Of 10 crystals of space group R-3m, one with an elastic constant C33 of 59.51 GPa, within 4.00 GPa, is sought. Each candidate is calculated in turn with PBEsol in SIESTA.

Earlier calculations give the following values of mean nearest-neighbour distance for the candidates.

```
candidate,mean nearest-neighbour distance (Å)
Mg2TeSe,2.829
ScAlN2,2.116
CdSnF4,2.360
Ge2SeS,2.733
MgPb,3.181
RbKSn2O3,2.341
LiInO2,2.220
Ag2BrCl,2.767
Li6ZnCd,2.712
Cu2BrCl,2.552
```

Among crystals of space group R-3m, a larger mean nearest-neighbour distance has mostly gone with a lower elastic constant C33 in earlier results. The choice of candidate follows this trend.

The first candidate is Li6ZnCd. Its elastic constant C33: 65.29 GPa. Since the last result is too high, the next candidate has a larger mean nearest-neighbour distance: Ge2SeS, at 2.733 Å, giving 108.27 GPa. The result for Ge2SeS moved away from the target, against the rule of thumb. So mean nearest-neighbour distance is not all that counts. The search continues. Since the last result is too high, the next candidate has a larger mean nearest-neighbour distance: Mg2TeSe, at 2.829 Å, giving 97.26 GPa. Estimate (straight line, last two results): mean nearest-neighbour distance of 3.158 Å. Remaining candidate closest to it: MgPb, 3.181 Å. Result: 59.82 GPa. The result matches the target 59.51 GPa, so this is the crystal looked for. The search stops after four runs.